### Tuning the lattice parameter c of Ta2O5 (Cmmm) by share of Ta replaced by Sn

To find the share of Ta replaced by Sn at which Ta2O5 (Cmmm) had a lattice parameter c of 3.9172 Å, within 0.0010 Å, a series of PET-OMat-S calculations was run in UPET 0.3.1. Runs were possible at 0, 8.33, 12.5 and 25 % and at no intermediate or further settings.

A first run was made at 8.33 % and gave 3.8955 Å. Too low a value had been obtained, and with only one run the direction was unclear. At 25 %, the second run gave 3.9173 Å.

The result lay within the tolerance of the target, so the search for 3.9172 Å was complete after two runs. Interpolating between the runs, exactly 3.9172 Å would have been reached at about 24.92 %.